### Among crystals that contain zirconium: which crystal has the density we need

We look for a density of 8.757 g/cm³, within 0.300 g/cm³, among 12 crystals that contain zirconium. The density is calculated with r2SCAN in the unnamed code, one candidate at a time.

Here is the mean atomic mass of each candidate. These values are already known.

```
candidate   structure  mean atomic mass (u)
Zr3HfCN3         Amm2                    63
ZrTaSiN           R3m                    79
ZrHfN2         P4/mmm                    74
ZrSiGeSnO8        P-1                    37
ZrTaN2           Pmma                    75
Zr2In3Au3       P-4m2                   140
Sr2ZrTiO6       Fm-3m                    41
ZrHfTaN3         I4mm                    82
Zr2HfTiO8        Amm2                    45
ErZrC2           R-3m                    71
ZrTi7N4          Amm2                    40
ZrHfTi2Si8       Amm2                    49
```

Earlier results for crystals that contain zirconium link the two properties: a higher mean atomic mass mostly comes with a higher density. This holds for crystals that contain zirconium, and we use it to guide the choice.

We begin with ZrHfN2 and get 10.457 g/cm³. Too high. The next candidate should have a lower mean atomic mass. We choose ZrHfTi2Si8, whose mean atomic mass is 49 u, and get 5.326 g/cm³. A straight line through the last two results puts the target at a mean atomic mass of about 66 u. Of the crystals left, Zr3HfCN3 comes nearest, at 63 u. It gives 8.616 g/cm³. That is close enough to 8.757 g/cm³. This crystal is the one we wanted.